The search looks among 14 crystals of space group P6_3/mmc for one with a maximum zone-centre phonon frequency without LO shift of 730 cm⁻¹, within 30 cm⁻¹. Each candidate is calculated in turn with PET-OMAD-S in UPET. The table lists the candidates with their known mean atomic mass.

| candidate | mean atomic mass (u) |
|---|---|
| KO | 28 |
| Ti3SiB2 | 32 |
| LiMg2Pt | 63 |
| HfW3C2 | 126 |
| BaAuSb | 152 |
| BaLiBi | 118 |
| TaN | 97 |
| Ag | 108 |
| Pt | 195 |
| SrHCl | 41 |
| YCuO2 | 46 |
| Hf4AlN3 | 98 |
| ZrBeSi | 43 |
| VC | 31 |

In crystals of space group P6_3/mmc, the mean atomic mass and the maximum zone-centre phonon frequency without LO shift mostly move in opposite directions, as earlier results show. Those with a higher mean atomic mass thus tend to have a lower maximum zone-centre phonon frequency without LO shift. This guided the search.

BaAuSb is calculated first. Its maximum zone-centre phonon frequency without LO shift comes out as 140 cm⁻¹.

This falls short of the target. Ti3SiB2 is chosen next, since its mean atomic mass of 32 u is lower. The result is 592 cm⁻¹.

This lies below the target. A lower mean atomic mass is needed. KO has 28 u and gives 809 cm⁻¹.

The result is above the target. So the next candidate has a higher mean atomic mass: VC, at 31 u. It gives 714 cm⁻¹.

This crystal is therefore the one sought.